LDA calculations in VASP are used to find at which strain along [0001] under uniaxial stress the mean nearest-neighbour distance of Al3CoAu (P3m1) equals 2.4637 Å, within 0.0020 Å. Calculations can be carried out only at the following settings: -2, -1, 0, +1 and +2 %.

The first run, at 0 %, gives 2.4459 Å. Physically, stretching a crystal usually moves its atoms apart. The value so far being too low, the next run uses +2 % and produces 2.4640 Å. This is within the tolerance of the target, and the search ends. An interpolation between the runs places exactly 2.4637 Å at about +1.97 %.